**Selection by density among crystals that contain molybdenum**

This section searches 12 crystals that contain molybdenum for one whose density is 16.88 g/cm³, within 0.40 g/cm³. Each candidate is calculated separately with SevenNet-0 in SevenNet. The table below lists each candidate together with its mean atomic mass, which is already known.

| candidate | structure | mean atomic mass (u) |
|---|---|---|
| MoSnS4 | Imma | 57 |
| CrMoC2 | R-3m | 43 |
| TaCo5IrMo | Amm2 | 95 |
| ReW2Mo | Ama2 | 162 |
| CrNi2Mo | P4/mmm | 66 |
| MoTeO6 | P4/mbm | 40 |
| VMoGe4 | P2_1/m | 73 |
| MoTe2O9 | Cmmm | 41 |
| NbMoSiC | P-6m2 | 57 |
| VMo7N8 | P3m1 | 52 |
| AlMoB3 | Cm | 31 |
| WMo | CsCl type | 140 |

Earlier results for crystals that contain molybdenum show that a higher mean atomic mass mostly goes with a higher density. This tendency guided the choice of candidates.

The first candidate is WMo, with a calculated density of 14.46 g/cm³. To raise the result, a candidate with a higher mean atomic mass is selected: ReW2Mo (162 u), giving 16.84 g/cm³. As the result lies within the tolerance, the search ended with this crystal.